The pressure is varied until the lattice parameter c of ScInSeO2 (P2/m) equals 5.8102 Å to within 0.0200 Å. Each run is a calculation with PBEsol in GPAW. The set of admissible settings is restricted to 0, 5, 10, 15 and 20 GPa.

The search begins at 0 GPa, where the result is 6.1472 Å. The present value is too high. As pressure usually shortens the lattice parameters, the appropriate next setting is 5 GPa. The calculation at this setting gives 5.9964 Å. Fitting a straight line to the two most recent runs gives an estimate of about 11.2 GPa. The nearest setting that can be used is 10 GPa, where the result is 5.8952 Å. A straight line through the last two runs reaches the target at about 14.2 GPa. The nearest available setting is 15 GPa, which gives 5.8188 Å. As this lies within the tolerance, the search terminates here.

A complete record of the runs described above, in the order of execution, is given below.

| pressure (GPa) | c (Å) |
|---|---|
| 0 | 6.1472 |
| 5 | 5.9964 |
| 10 | 5.8952 |
| 15 | 5.8188 |